### Screening of crystals of space group P2/m for band gap

Which of 11 crystals of space group P2/m has a band gap of 6.4 eV, within 0.1 eV? The band gap is calculated for one candidate at a time with HSE06 in the unnamed plane-wave code. All structures are those obtained by prior relaxation with PBE+D3(BJ). Known values of mean atomic mass for the candidates are as follows.

```
candidate,mean atomic mass (u)
AlCuCl4,39
Sc2PBrCl2,45
HfPtSe2S2,99
HfPtTe4,147
CaMgCl4,34
VPtSe4,94
HfPtSe4,115
VSnTe4,113
In4Te3S3,94
TiPtS4,62
HfPtS4,84
```

Candidates are selected according to a trend among crystals of space group P2/m: earlier results show that a higher mean atomic mass mostly goes with a smaller band gap. TiPtS4 is taken first and gives 0.9 eV. Since the value is too low, CaMgCl4 follows, with its lower mean atomic mass of 34 u. The result is 6.4 eV. The search ends here, as this crystal fulfils the requirement.